### Determination of the strain along [100] under uniaxial stress that gives LaLuO3 (C2/m) a prescribed minimum direct gap

The minimum direct gap of LaLuO3 (C2/m) depends on the strain along [100] under uniaxial stress. The setting at which it reaches 3.871 eV, within 0.004 eV, is located here by calculations with PBEsol in VASP 6.6.1. It should be understood that results can be obtained solely at -1, 0, +1 and +2 %.

The first run, at 0 %, gives 3.901 eV. This is too high. Since a single run does not show in which direction to proceed, a second run is made at -1 %. It gives 3.922 eV. A linear estimate from the last two results places the target near +1.4 %. The run is therefore made at +1 %, the closest setting available, and yields 3.874 eV. This value lies within the tolerance, so no further runs are needed.